To find a work function of 3.0 eV, within 0.1 eV, among 13 films with (111) faces, we evaluate the candidates one at a time with PBE in Quantum ESPRESSO. The following table reports the mean nearest-neighbour distance of each candidate as known from earlier calculations.

```
candidate       crystal structure                    film  mean nearest-neighbour distance (Å)
La9InSn2(111)                   –  9 Å, Sn at the surface                               3.4318
Tl(111)                       bcc                  12.6 Å                               3.3777
Ti(111)                       fcc                  14.2 Å                               2.8186
ZrIr3(111)             Cu3Au type                   6.9 Å                               2.7508
Cu3Pd(111)             Cu3Au type                   6.4 Å                               2.5911
HfRh3(111)             Cu3Au type                   9.1 Å                               2.7058
Zr2Al3Ir3(111)                  –  9 Å, Al at the surface                               2.7165
Ta(111)                       bcc                   3.8 Å                               2.5657
Fe3Pd(111)             Cu3Au type                   6.5 Å                               2.5952
W(111)                        bcc                   5.5 Å                               2.5589
La3Ga(111)             Cu3Au type                  11.4 Å                               3.2599
Ir(111)                       fcc                  11.2 Å                               2.7024
Rh(111)                         –  9 Å, Rh at the surface                               2.6811
```

The choice follows a trend from earlier results for films with (111) faces: those with a larger mean nearest-neighbour distance mostly have a smaller work function.

1. First in line is Cu3Pd(111), with a calculated work function of 4.9 eV.
2. The value lies above the target, and Tl(111), with a larger mean nearest-neighbour distance of 3.3777 Å, comes next. The calculation yields 3.6 eV.
3. Too high, so we pick a crystal with a larger mean nearest-neighbour distance. The choice is La9InSn2(111), at 3.4318 Å, which gives 3.0 eV.

This matches the target of 3.0 eV, and the search stops after three runs.